### Searching crystals that contain indium for a chosen band gap

We search among 14 crystals that contain indium for one with a band gap of 1.197 eV within 0.060 eV, computing one candidate after the other with PW91 in GPAW. We take the crystal structures from an earlier relaxation with PBEsol. Each candidate comes with a known mean atomic mass, listed below.

```
candidate,mean atomic mass (u)
CaInTlN2 (Cm),77.5
GaIn2As2N (P3m1),77.2
GaIn2As2P (P3m1),80.0
Zn3AlGa2In3O12 (Cm),42.8
GaInAs2 (Pmn2_1),83.6
Al3InO6 (Cm),29.2
InCuAg2 (P3m1),98.5
GaIn2P3 (I-4m2),65.4
Sc2InN3 (I4/mmm),41.1
AlInAsP (Pm),61.9
In2TeO2 (I4/mmm),77.8
Al3Ga2InSb6 (Cm),88.8
GaInAsP (Cm),72.6
GaInP2 (I-42d),61.6
```

To choose candidates, we use a trend from earlier results: among crystals that contain indium, a higher mean atomic mass mostly comes with a smaller band gap.

The first candidate is AlInAsP, and its band gap comes out as 1.076 eV.

The result falls short of the target. Next comes GaInP2, whose mean atomic mass is lower at 61.6 u, and it yields 1.171 eV.

With this the target 1.197 eV is reached, and this crystal is our answer. The search uses two runs.